Target: a band gap of 2.58 eV, within 0.10 eV. Candidates: 10 crystals of four elements. Method: HSEsol in VASP 6.6.1, one candidate per run. The crystal structures were relaxed with PBE beforehand.

Below, each candidate appears with its known mean atomic mass.

```
candidate	mean atomic mass (u)
LaZnSbSe (P4/nmm)	101.3
MnZnCo2F8 (Pm)	32.5
BaSrTi2O6 (R3m)	41.7
Al2GaSbAs2 (P3m1)	65.9
Ge2BiSbSe5 (Cm)	96.8
ScAlInN3 (Cc)	38.1
TiGe2SnO6 (R3m)	40.8
Ba2ScTaO6 (Pmm2)	59.7
Zr2TiPb3O9 (Cm)	66.4
ZnIn6SnN8 (P3m1)	61.6
```

The choice follows a trend from earlier results for crystals of four elements: where the mean atomic mass is higher, the band gap is mostly smaller.

For BaSrTi2O6, the first candidate, the band gap is 3.72 eV.

Since the value is too high, we try Ba2ScTaO6. Its mean atomic mass of 59.7 u is higher. The result is 2.62 eV.

The result is close enough to 2.58 eV, so this is the crystal looked for.